Poisson's ratio of Ag2GeS3 (Cmc2_1) as a function of share of Ag replaced by Na

We search for the share of Ag replaced by Na that brings the Poisson's ratio of Ag2GeS3 (Cmc2_1) to 0.3560. The tolerance is 0.0060. All runs use MACE-MPA-0 in MACE. The runs are limited to 25, 50, 75 and 100 %.

The first run, at 75 %, gives 0.3418. The value is below the target. The direction is not yet known, so a second run follows at 100 %. It gives 0.3206. A straight line through the last two runs reaches the target at about 58 %. The nearest available setting is 50 %. It gives 0.3724. The search ends without a match. Settings 50 % and 75 % are neighbours, and 0.3560 falls between their results. Neither lies within the tolerance. Closest is 75 %, which gives 0.3418. Interpolating between the two results gives about 63 %.